## A target band gap among crystals of space group I-42d

Which of 13 crystals of space group I-42d has a band gap of 1.011 eV, within 0.100 eV? To find out, we calculate the band gap with LDA in VASP 6.6.1 for one candidate after another. Earlier calculations give the mean nearest-neighbour distance for every candidate, as shown in the following table.

```
candidate  mean nearest-neighbour distance (Å)
CdSnAs2                                 2.6088
B2SeC                                   1.7575
Mg2SO                                   2.0855
BePbN2                                  1.8794
SiO2                                    1.6126
AlCuSe2                                 2.3754
Ga2SiS                                  2.3675
MgZnO2                                  1.9228
BeSiN2                                  1.7418
HfSi2N4                                 1.7767
Si2PbN4                                 1.7950
ZnSnP2                                  2.3806
ZnSiP2                                  2.2665
```

For crystals of space group I-42d, earlier results suggest that a larger mean nearest-neighbour distance usually comes with a smaller band gap, and the search follows this.

The first candidate is ZnSiP2, whose band gap comes out at 1.130 eV. Since the result exceeds the target, the next choice is Ga2SiS, whose mean nearest-neighbour distance of 2.3675 Å is larger. It yields 1.304 eV. Contrary to the rule of thumb, Ga2SiS takes us further from the target. The mean nearest-neighbour distance clearly does not decide everything, and we carry on. Since the result exceeds the target, the next choice is ZnSnP2, whose mean nearest-neighbour distance of 2.3806 Å is larger. It yields 0.829 eV. The value lies below the target. The next candidate, AlCuSe2, has a smaller mean nearest-neighbour distance of 2.3754 Å and yields 1.022 eV. So this is the crystal that was looked for, and no further candidates need to be checked.